The question is which of 9 crystals that contain nitrogen has a density of states near the Fermi level of 0.36 states/eV per atom, within 0.01 states/eV per atom. I calculate the density of states near the Fermi level with v2-sregTM in VASP, one candidate at a time. The crystal structures were relaxed beforehand with r2SCAN.

For each candidate I already have the mean atomic mass:

```
candidate,structure,mean atomic mass (u)
CoN,zinc blende,36
Zr2Ti2CN3,R3m,42
Nb4AlSiN2,P-6m2,57
Zr4BN3,Pm-3m,52
Ti4AlSiN2,P-6m2,34
Hf4BN3,Pm-3m,96
AlB3As3N,P3m1,37
In2PN,R3m,69
Ti4BN3,Pm-3m,31
```

Earlier results for crystals that contain nitrogen show that those with a higher mean atomic mass mostly have a lower density of states near the Fermi level. This relation guides the choice among the candidates.

First run: AlB3As3N, giving 0.14 states/eV per atom. Below the target, so next comes Ti4BN3, whose mean atomic mass is lower at 31 u. It gives 0.36 states/eV per atom. That matches the target of 0.36 states/eV per atom, and the search ends after two runs.